# Tuning the change in volume per atom of TaVN2 (P-6) through the pressure

I wanted to find the pressure at which TaVN2 (P-6) has a change in volume per atom of -0.6 % (tolerance 0.1 %), so I ran Quantum ESPRESSO with PBE at several settings. I can't choose the setting freely. The runs can be done at 1.5, 3, 4.5 and 6 GPa and at no other values.

At 6 GPa, the first result was -2.0 %.

The value from my first run was too low, and that run had used the last setting available in that direction. That left one side only, so I tried 4.5 GPa and got -1.5 %.

A linear estimate from the two latest runs gives about 1.8 GPa. The nearest available setting is 1.5 GPa, and there the result was -0.5 %.

That falls within the tolerance, so I did not need further runs. It took three runs in all.